The question is this. At which pressure does the heat capacity at 300 K of NiSi2 (fluorite) reach 21.3 J/(K·mol of atoms), within 0.1 J/(K·mol of atoms)? We answer it with calculations using PBEsol in VASP 6.6.1. Only a fixed set of settings can be run: 0, 4, 8, 12 and 16 GPa.

We start at 0 GPa. The result is 21.9 J/(K·mol of atoms).

The first setting tried was the outermost one available. The value it produced was too high. Only one direction is left open. The next run uses 8 GPa and returns 21.3 J/(K·mol of atoms). That value is near enough to the target, so we stop after two runs.